### Strain along [11-20] under uniaxial stress and the mean nearest-neighbour distance of GaAlSb2 (P3m1)

Search for the strain along [11-20] under uniaxial stress that brings the mean nearest-neighbour distance of GaAlSb2 (P3m1) to 2.658 Å, within 0.001 Å. The values are calculated with PET-MAD-S 1.6 in UPET. Only the following settings are available: -1.5, -0.75, 0, +0.75 and +1.5 %.

Start at +0.75 %. Result: 2.665 Å.

Because stretching a crystal usually moves its atoms apart and the current value is too high, the next setting to try is 0 %. This yields 2.664 Å.

The last step went the right way but not far enough. The next run is at -0.75 %, further on. It gives 2.660 Å.

The value moved toward the target but did not reach it. A run further on, at -1.5 %, gives 2.654 Å.

Neighbouring settings -1.5 % and -0.75 % bracket the target 2.658 Å. Both results miss the tolerance. So no available setting works. The nearest result belongs to -0.75 %: 2.660 Å. Interpolating linearly gives about -1.00 %.